Using VASP with PBEsol, I searched for the share of Hf replaced by Zr at which the lattice parameter a of HfN (rock salt) comes to 4.4904 Å, within 0.0030 Å. The runs are limited to the following settings: 0, 25, 50, 75 and 100 %.

First run at 100 %: 4.5543 Å. The value from the first run is too high, and that run used the end setting of the range. So the only settings worth trying are on the opposite side. With 50 % the result is 4.5223 Å. A linear estimate gives about 0 %. The closest available setting is 0 %, with 4.4901 Å. Good enough. The search ends here, after three runs in total.